Which of 10 crystals of space group R-3 has a band gap of 1.44 eV, within 0.10 eV? The search answers this by calculating one candidate at a time with revTPSS in VASP 6.6.1.

Earlier calculations give the formation energy for every candidate. They are listed below.

\begin{tabular}{lr}
\hline
candidate & formation energy (eV/atom) \\
\hline
LiBiO3 & -1.2384 \\
Li2TaNbO6 & -2.5176 \\
LaScB2S6 & -1.1663 \\
LiNbO3 & -2.3990 \\
LiTaO3 & -2.6242 \\
Li2TaAsO6 & -2.0724 \\
ScInB2S6 & -0.7649 \\
Li2TaVO6 & -2.3928 \\
YScB2S6 & -1.1609 \\
Li2TaSbO6 & -2.1913 \\
\hline
\end{tabular}

Among crystals of space group R-3, a higher formation energy mostly goes with a smaller band gap. The search uses this to pick candidates. The first candidate is LiNbO3. Its band gap comes out as 3.82 eV. The value is above the target. The next candidate should have a higher formation energy. ScInB2S6 has −0.7649 eV/atom, and it gives 1.42 eV. The target of 1.44 eV is reached within the tolerance. This crystal is the answer, found after two runs.